### Target substitution energy search in sulfur-doped crystals

Using the unnamed code with PBEsol, candidates from 13 sulfur-doped crystals are calculated one by one until one has a substitution energy of 2.302 eV within 0.200 eV.

Earlier calculations give the change in volume per atom of each candidate:

```
candidate  crystal structure                                                            defect  change in volume (%)
WP2                   Cmc2_1                                         S-doped, cell of 36 atoms                 0.003
CaV2O5                  Pmmn                                         S-doped, cell of 32 atoms                 2.976
TiC                rock salt                                         S-doped, cell of 54 atoms                 1.700
Mo3P2C                   R32                                         S-doped, cell of 24 atoms                 2.519
HfTi7N4                 Amm2                                         S-doped, cell of 24 atoms                 4.203
Ti4C3N                 Pm-3m                                         S-doped, cell of 32 atoms                 3.334
LiLa2FeO6                R-3                                         S-doped, cell of 40 atoms                 3.769
TiTaCN                   R3m                                         S-doped, cell of 28 atoms                 3.263
PH4F                  P6_3mc                                         S-doped, cell of 36 atoms                 5.346
MgTi2O5                 Cmcm                                         S-doped, cell of 48 atoms                 2.319
Ba2IrO4               I4/mmm                                         S-doped, cell of 35 atoms                 3.019
CsO2                  I4/mmm  S-doped, −2% biaxial strain in the (001) plane, cell of 24 atoms                 2.292
BaCu4As2                R-3m                                         S-doped, cell of 28 atoms                -0.814
```

Guiding the choice is a trend from earlier results for sulfur-doped crystals: those with a larger change in volume per atom mostly have a higher substitution energy.

The first candidate is S-doped CsO2, and its substitution energy comes out as -0.312 eV.

Since the result falls short of the target, S-doped HfTi7N4 follows, with a larger change in volume per atom of 4.203 %, and yields 1.821 eV.

From the last two results, a straight line points to a change in volume per atom near 4.634 %. Running S-doped PH4F, at 5.346 %, gives 4.834 eV.

After three runs, the search ends with no crystal found. The rule behind the search, together with the results obtained, places the wanted change in volume per atom between 4.203 % and 5.346 %. None of the remaining untried candidates lies there. Closest: S-doped HfTi7N4, with 1.821 eV.